**Search for a target Debye temperature among crystals of space group Cmmm**

Out of 9 crystals of space group Cmmm, the search looks for one with a Debye temperature of 598 K ± 10 K. Each candidate is calculated in turn with MACE-MPA-0 in MACE.

The mean nearest-neighbour distance of each candidate is known from earlier calculations and is listed below.

| candidate | mean nearest-neighbour distance (Å) |
|---|---|
| NaLiTa2O6 | 2.0878 |
| Ru3O8 | 1.9031 |
| NaLiTa2Se6 | 2.6438 |
| SrCaFe4As4 | 2.4844 |
| NbGeO4 | 1.9585 |
| SiGeSn2O8 | 1.8802 |
| NbW3 | 2.7509 |
| NaLiTa2S6 | 2.5212 |
| BaSrHf2O6 | 2.2344 |

In earlier results for crystals of space group Cmmm, the Debye temperature was mostly lower when the mean nearest-neighbour distance was larger. This tendency is used to select among the candidates.

Calculated first, NaLiTa2Se6 has a Debye temperature of 239 K. Since the result is below target, SiGeSn2O8 is chosen for its smaller mean nearest-neighbour distance of 1.8802 Å. It gives 659 K. The straight line through the two most recent results reaches the target at a mean nearest-neighbour distance of about 1.9911 Å. NbGeO4, whose mean nearest-neighbour distance of 1.9585 Å is nearest, yields 601 K. This value lies within the tolerance, which identifies the crystal sought. The search stops after three runs.